### The density of BaTeF6 (Fdd2) as a function of strain along [010] under uniaxial stress

To determine the strain along [010] under uniaxial stress that gives BaTeF6 (Fdd2) a density of 4.982 g/cm³ (within 0.005 g/cm³), I performed calculations with PBEsol in VASP. Calculations are available only at the following settings: -2, -1, 0, +1 and +2 %.

A first calculation at 0 % yields 4.968 g/cm³.

The search has so far produced a value that is too low. As stretching a crystal usually lowers its density, the setting to try next is -2 %. Its result is 5.009 g/cm³.

The straight line through the previous two results meets the target near -0.7 %. I chose -1 % as the closest setting and obtained 4.992 g/cm³.

No setting meets the tolerance. The target of 4.982 g/cm³ lies between the results for -1 % and 0 %, two neighbouring settings, but neither comes close enough. The nearer of the two is -1 %, with 4.992 g/cm³, and a straight line between the two results reaches the target at about -0.6 %.